# Search for the strain along [111] under uniaxial stress that gives BP (zinc blende) a target minimum direct gap

The question is at which strain along [111] under uniaxial stress the minimum direct gap of BP (zinc blende) reaches 3.256 eV, within 0.009 eV. Calculations with PBEsol in VASP answer it. No runs can be made at settings other than -1.5, -1, -0.5 and 0 %.

A first run at 0 % gives 3.374 eV. Step one took the extreme setting. The value came out too high. This leaves settings on a single side. −0.5 % is chosen next. The result is 3.316 eV. Drawing a straight line through the last two runs puts the target at about −1.02 %. The run is made at −1 %, as close as possible. It gives 3.257 eV. This matches the target of 3.256 eV closely enough. The search ends.